**Screening crystals of space group Cm that contain oxygen by effective electron mass**

Calculations with LAK in VASP are run on one candidate at a time to find which of 12 crystals of space group Cm that contain oxygen has an effective electron mass of 0.166 mₑ, within 0.010 mₑ. Structural relaxation was done in a separate, earlier step with r2SCAN, and the values here were computed on the resulting structures.

For each candidate, the minimum direct gap is already available from earlier calculations and is collected in the table that follows.

```json
[
  {"candidate": "AlGaIn2O6", "minimum direct gap (eV)": 2.4},
  {"candidate": "MgZn3O4", "minimum direct gap (eV)": 2.0},
  {"candidate": "CaZn3O4", "minimum direct gap (eV)": 2.0},
  {"candidate": "Zn3CdO4", "minimum direct gap (eV)": 1.0},
  {"candidate": "ZrSi2Ge4SnO16", "minimum direct gap (eV)": 3.2},
  {"candidate": "Zr2TiGeO8", "minimum direct gap (eV)": 4.1},
  {"candidate": "La4SeS3O4", "minimum direct gap (eV)": 2.5},
  {"candidate": "BaSrSb2O6", "minimum direct gap (eV)": 2.3},
  {"candidate": "Sc2Al3InCd3O12", "minimum direct gap (eV)": 2.6},
  {"candidate": "Mg2Zn5CdO8", "minimum direct gap (eV)": 1.5},
  {"candidate": "MgHg7O8", "minimum direct gap (eV)": 0.5},
  {"candidate": "Mg3Sc2Al3InO12", "minimum direct gap (eV)": 4.7}
]
```

For crystals of space group Cm that contain oxygen, earlier results show that the minimum direct gap and the effective electron mass mostly rise together, with a larger minimum direct gap usually meaning a larger effective electron mass. This pattern guided which candidates were tried.

1. Calculating Mg2Zn5CdO8 first yields an effective electron mass of 0.258 mₑ.
2. That result is too high, so the next candidate is a crystal with a smaller minimum direct gap: Zn3CdO4, whose minimum direct gap is 1.0 eV. It gives 0.170 mₑ.

This crystal is therefore the one the search was looking for, found after two runs.